Setting the volume per atom of TaMoS4 (P-6m2) by biaxial strain in the (0001) plane

The volume per atom of TaMoS4 (P-6m2) depends on the biaxial strain in the (0001) plane. Target: 17.83 Å³, tolerance 0.08 Å³. Each run is a PBE+D3(BJ) calculation in VASP. We can run at -3.6, -2.4, -1.2 and 0 % and at no other setting.

We begin at 0 % and get 18.04 Å³. Current result: too high. From physics, stretching a crystal usually gives it more volume. So the search moves to -1.2 %. Result: 17.66 Å³. No setting meets the tolerance. The target 17.83 Å³ lies between the results for -1.2 % and 0 %, two neighbouring settings. Neither is close enough. The nearest is -1.2 %, with 17.66 Å³. A straight line between the two results reaches the target at about -0.7 %.